The aim was to find which of 13 crystals that contain lutetium had an effective electron mass of 0.6 mₑ, within 0.1 mₑ. The effective electron mass was calculated for one candidate at a time with WC in SIESTA.

Earlier calculations had already given the band gap for every candidate, as shown in the following table.

<table>
<tr><th>candidate</th><th>structure</th><th>band gap (eV)</th></tr>
<tr><td>LuGaO3</td><td>C2/m</td><td>3.04</td></tr>
<tr><td>Rb2LiLuCl6</td><td>R-3m</td><td>5.07</td></tr>
<tr><td>LiLuF4</td><td>I4_1/a</td><td>7.37</td></tr>
<tr><td>LuScO3</td><td>I4/mcm</td><td>0.76</td></tr>
<tr><td>NaLuTi2O6</td><td>Amm2</td><td>2.29</td></tr>
<tr><td>Li2LuYF8</td><td>I-4</td><td>7.56</td></tr>
<tr><td>LaLuO3</td><td>P3m1</td><td>3.99</td></tr>
<tr><td>LuScV2O8</td><td>I-4m2</td><td>2.69</td></tr>
<tr><td>LuYO3</td><td>I4/mcm</td><td>1.93</td></tr>
<tr><td>K2LiLuCl6</td><td>R-3m</td><td>4.98</td></tr>
<tr><td>LuScO3</td><td>P3m1</td><td>3.56</td></tr>
<tr><td>LaLuO3</td><td>I4/mcm</td><td>2.26</td></tr>
<tr><td>LaLuAl2O6</td><td>Imm2</td><td>4.31</td></tr>
</table>

Earlier results for crystals that contain lutetium showed that those with a larger band gap mostly had a smaller effective electron mass. This guided the choice of candidates. First, LuScO3 (I4/mcm) was calculated, giving 1.4 mₑ. Since the value was too high, Rb2LiLuCl6 was calculated next, as its band gap of 5.07 eV was larger. The result was 1.1 mₑ. The result was above the target, and the next candidate was chosen with a larger band gap. This was Li2LuYF8 (7.56 eV), which gave 0.6 mₑ. This crystal met the target of 0.6 mₑ and was therefore the one sought.